We look for a crystal among 12 crystals that contain aluminium whose maximum zone-centre phonon frequency without LO shift is 271 cm⁻¹, to within 20 cm⁻¹. Each candidate is calculated separately with MACE-MPA-0, using MACE 0.3.16.

The table below lists the bulk modulus of each candidate, known from earlier calculations.

| candidate | structure | bulk modulus (GPa) |
|---|---|---|
| AlGa4N5 | R3m | 157 |
| Al3Ni2Cu | Cmmm | 158 |
| Hf4Al3C6 | P6_3/mmc | 236 |
| La2Al4Ag3Pd3 | Amm2 | 84 |
| AlInO3 | P6_3/mmc | 179 |
| AlCoAg | I4mm | 119 |
| NbAlO4 | I4_1/a | 178 |
| AlCu6Rh | P-6m2 | 143 |
| KHf2AlO6 | Fm-3m | 144 |
| Al2FeRuO6 | R3 | 180 |
| TiAlAgTe4 | I-4 | 16 |
| Al6CoRh3Ru2 | Pmmm | 199 |

Previous results for crystals that contain aluminium suggest a rule we can use here: a higher bulk modulus mostly comes with a higher maximum zone-centre phonon frequency without LO shift. We pick candidates accordingly.

The first candidate is Hf4Al3C6. Its maximum zone-centre phonon frequency without LO shift comes out as 774 cm⁻¹. We are above the target and go to a lower bulk modulus: the calculation for AlCu6Rh, with a bulk modulus of 143 GPa, yields 266 cm⁻¹. Hence this crystal is the one we set out to find, and the search ends.